Searching crystals that contain cadmium for a target longitudinal speed of sound

Which of 9 crystals that contain cadmium had a longitudinal speed of sound of 4.105 km/s, within 0.090 km/s? To find out, we calculated the longitudinal speed of sound of one candidate at a time, using CHGNet 0.3.0 in the chgnet package.

We began by looking up the volume per atom of each candidate, which earlier calculations had already provided. These values are collected here.

| candidate | volume per atom (Å³) |
|---|---|
| MgCdCo4O6 (P3m1) | 12.99 |
| BaCd2Sb2 (P-3m1) | 33.71 |
| La2CdNiO6 (R-3) | 12.92 |
| Mg2Cd3Se5 (I-4m2) | 29.00 |
| HgCdSe2 (P-4m2) | 30.33 |
| CdS (zinc blende) | 26.20 |
| CdCO3 (R-3c) | 12.10 |
| HfCd2 (cubic Laves) | 21.12 |
| MgCdCo4O6 (Cm) | 12.97 |

Among crystals that contain cadmium, a larger volume per atom had mostly gone together with a lower longitudinal speed of sound in earlier results. This pattern helped us decide which candidate to try.

The search started with La2CdNiO6. The calculation gave 5.000 km/s.

We were above the target. Following the rule of thumb, we tried CdS, whose volume per atom of 26.20 Å³ is larger. The result was 3.263 km/s.

We drew a straight line through the last two results. It reached the target at a volume per atom of about 19.76 Å³, so we took HfCd2, the closest remaining candidate at 21.12 Å³. It gave 4.071 km/s.

This was the crystal we had been looking for, so the search stopped here.